Here we're looking for the pressure that gives SrZrAl2O6 (R32) a lattice parameter a of 5.2343 Å, within 0.0060 Å. The calculations are done with PBEsol in VASP 6.6.1. The runs are limited to 0, 4, 8 and 16 GPa, with nothing in between.

Our first run is at 0 GPa, and it comes out at 5.2614 Å. The value so far is too high, and we know that pressure usually shortens the lattice parameters. That points us to 4 GPa, which gives 5.2303 Å. This is close enough to 5.2343 Å, within the tolerance, so the search is done after two runs.